optPBE-vdW calculations in VASP 6.6.1 are used to find, among 11 crystals that contain sulfur, one with a minimum direct gap of 2.499 eV. A result within 0.050 eV counts as a match. Candidates are calculated one by one.

The table lists the mean nearest-neighbour distance of each candidate, taken from earlier calculations.

```
candidate           mean nearest-neighbour distance (Å)
Au2C2SN2O (Pm)                                     1.46
CuCSN (R3m)                                        1.48
ScGe2BiS5 (R3m)                                    2.59
SnS2 (Fd-3m)                                       2.61
AlS (P6_3/mmc)                                     2.33
ZnS (wurtzite)                                     2.37
CuCSN (P6_3mc)                                     1.48
ZnS (P6_3mc)                                       2.37
Zr3SeS5 (R3)                                       2.60
ZnS (R3m)                                          2.37
Zn3Be2Se4S (I-4m2)                                 2.35
```

Earlier results for crystals that contain sulfur show that a larger mean nearest-neighbour distance mostly goes with a smaller minimum direct gap. This guides the choice of candidates.

First candidate: ZnS (P6_3mc), with a minimum direct gap of 1.993 eV. This is too low. A crystal with a smaller mean nearest-neighbour distance is next: AlS, with 2.33 Å. It gives 2.526 eV. This crystal is the match. The search took two runs.